Finding the biaxial strain in the (0001) plane at which SiC (R3m) reaches a target band gap

At which biaxial strain in the (0001) plane does the band gap of SiC (R3m) reach 1.861 eV, within 0.010 eV? This question is answered by calculations with PBEsol in VASP. Each run must use one of the following settings: 0, +1, +2 and +3 %.

At 0 %, the calculation yields 1.899 eV.

An initial value above the target, obtained at the limit of the range, left settings on only one side to try. Next was +1 %: 1.863 eV.

The result falls within the tolerance, and the search stops after two runs.